At which pressure does the band gap of Cd4SeS3 (P3m1) come to 0.69 eV, within 0.01 eV? Runs with WC+SOC in GPAW 26.7.0 were made to find out. Relaxation of the structures had been done with PBE, ahead of the calculations listed here. Runs were possible only at the following settings: 0, 2, 4 and 8 GPa.

At 4 GPa, the first run gave 0.60 eV. The value was too low. With only one run, the direction was unknown, so a second run followed at 2 GPa, giving 0.54 eV. The last two runs, joined by a straight line, met the target near 7.0 GPa. The next run used 8 GPa, as near as was available, and gave 0.70 eV. The result fell within the tolerance, and no further runs were needed.